**Selecting from crystals that contain strontium by their bulk moduli**

Which of 10 crystals that contain strontium has a bulk modulus of 116.95 GPa, within 4.00 GPa? To answer this, PET-OMat-S calculations are run in UPET on one candidate after another. The mean nearest-neighbour distance of each candidate, known from earlier calculations, is listed in the table below.

```
candidate	mean nearest-neighbour distance (Å)
Sr3HfMn2O9 (P4/mmm)	2.114
Sr2AgAuP2 (P-6m2)	2.793
SrHg (CsCl type)	3.475
Sr2FeOsO6 (P4/mmm)	2.131
Sr3Te2Se (P-6m2)	3.287
SrHfSb2Te2 (P4mm)	3.086
SrNi5 (P6/mmm)	2.518
SrScGa8 (C2/m)	2.652
Sr2ZnOsO6 (P4/mmm)	2.109
SrFeReAsO6 (R3)	1.974
```

Among crystals that contain strontium, earlier results show that those with a larger mean nearest-neighbour distance mostly have a lower bulk modulus. This trend guided the choice of candidates.

As a starting point, SrHfSb2Te2 is calculated, giving a bulk modulus of 45.22 GPa. This is too low, so a crystal with a smaller mean nearest-neighbour distance is tried next: Sr2FeOsO6, whose mean nearest-neighbour distance is 2.131 Å. It gives 151.56 GPa. The last two results define a straight line that reaches the target at a mean nearest-neighbour distance of about 2.442 Å. Of the candidates not yet calculated, SrNi5 (2.518 Å) is closest, and its result is 113.99 GPa. Since this lies within the tolerance, the crystal in question is the one sought, and the search stops after three runs.